This search aims to identify, among 15 crystals of space group I-4m2, one whose elastic constant C33 equals 285.1 GPa within 10.0 GPa. The elastic constant C33 of each candidate is computed individually with SevenNet-0 in SevenNet 0.13.0. The following table gives, for each candidate, the formation energy taken from earlier calculations.

```
candidate,formation energy (eV/atom)
ZrNbSi2O8,-2.8288
Al3SbAs2,-0.3826
CsKBrNO8,-0.3910
ZrSiGeSnO8,-2.3163
TiAl2Ag,-0.2416
AlGa2PN2,-0.5074
HfSi2SnO8,-2.6645
ZrVRuSi2,-0.7158
HfTiSiGeO8,-2.6824
Li2ScInO4,-2.3746
MgCdSi,0.2538
HfNiRuSi2,-0.7741
Al2Ga3Sb2As3,-0.2869
ZrTi2NbO8,-2.8721
ZrSi4Ge5,0.0915
```

Earlier results show a trend for crystals of space group I-4m2: those with a higher formation energy mostly have a lower elastic constant C33. Candidates are chosen with this in mind.

1. The first candidate is CsKBrNO8, with a calculated elastic constant C33 of 25.5 GPa.
2. Because the result lies below the target, the choice falls on a crystal with a lower formation energy, namely Li2ScInO4 (−2.3746 eV/atom). The calculated value is 80.5 GPa.
3. To bring the result up, a candidate with a lower formation energy is needed. The next calculation is for ZrTi2NbO8, with a formation energy of −2.8721 eV/atom, and gives 288.0 GPa.

With this result inside the tolerance, the search identifies this crystal as the one sought.